**The defect formation energy of indium vacancies: a search for a wanted value**

We now ask which of 13 indium vacancies has a defect formation energy of 5.33 eV, within 0.10 eV. The defect formation energy is calculated with PBEsol in VASP, one candidate at a time. Earlier calculations provide the outward shift of the neighbours of every candidate, which we collect here.

| candidate | crystal structure | defect | mean outward shift of neighbours (Å) |
|---|---|---|---|
| Sc3InN4 | Cmmm | In vacancy, cell of 31 atoms | 0.1 |
| Al2InN3 | P3m1 | In vacancy (site 2 of 2), cell of 35 atoms | 0.0 |
| GaIn5P6 | P3m1 | In vacancy (site 3 of 5), cell of 35 atoms | -0.3 |
| Al2GaIn3Sb6 | P-4m2 | In vacancy (site 2 of 2), cell of 23 atoms | -0.4 |
| AlIn4As4P | Cm | In vacancy (site 1 of 4), cell of 29 atoms | -0.4 |
| Zr2InC | P6_3/mmc | In vacancy, cell of 31 atoms | 0.0 |
| GaInAsP | R3m | In vacancy, cell of 27 atoms | -0.5 |
| GaInN2 | Pmc2_1 | In vacancy, cell of 31 atoms | 0.2 |
| In6SbAsP4 | Pm | In vacancy (site 1 of 6), cell of 23 atoms | -0.2 |
| In4Sb3As | P-43m | In vacancy, cell of 31 atoms | -0.5 |
| In4AsP3 | Amm2 | In vacancy (next to 1 As and 3 P), cell of 31 atoms | -0.3 |
| AlGaIn2P4 | I-4 | In vacancy (site 1 of 2), cell of 31 atoms | 0.0 |
| MgAlInO4 | Imma | In vacancy, cell of 27 atoms | 0.1 |

To choose among the candidates, we use a trend seen in earlier results for indium vacancies: those with a larger outward shift of the neighbours mostly show a higher defect formation energy.

The first candidate is the In vacancy in GaInN2, and its defect formation energy comes out as 6.14 eV.

Since the value is too high, the next candidate should have a smaller outward shift of the neighbours. We take the In vacancy in MgAlInO4, with 0.1 Å, which gives 8.08 eV.

The result for the In vacancy in MgAlInO4 moved away from the target, against the rule of thumb, so the outward shift of the neighbours is not all that counts. We continue the search. Since the value is too high, the next candidate should have a smaller outward shift of the neighbours. We take the In vacancy in GaIn5P6, with -0.3 Å, which gives 4.08 eV.

The last two results give a linear estimate. The target should lie at an outward shift of the neighbours of about -0.2 Å. Among those left, the In vacancy in In6SbAsP4 is closest at -0.2 Å. It yields 3.76 eV.

Against our rule of thumb, the In vacancy in In6SbAsP4 takes us away from the target. Other factors besides the outward shift of the neighbours must matter, and we proceed with the search. We are below the target, and a crystal with a larger outward shift of the neighbours comes next: the In vacancy in Al2InN3, at 0.0 Å. Its result is 5.33 eV.

This is close enough to the target, so we have found the crystal in question.